We ask at which pressure the minimum direct gap of SrAl2SnO6 (I-42m) reaches 0.980 eV, within 0.004 eV. We answer this with PBEsol calculations in VASP 6.6.1. Calculations are available only at 0, 2, 4 and 6 GPa.

We start at 0 GPa. This gives 0.893 eV. The first run used a setting at one end of the range and gave a value that is too low. Only settings on one side remain. The next run therefore uses 2 GPa, which gives 0.923 eV. A linear estimate places the target near 5.8 GPa. The closest available setting is 6 GPa. The run gives 0.983 eV. The search is complete after three runs, as this result lies within the tolerance.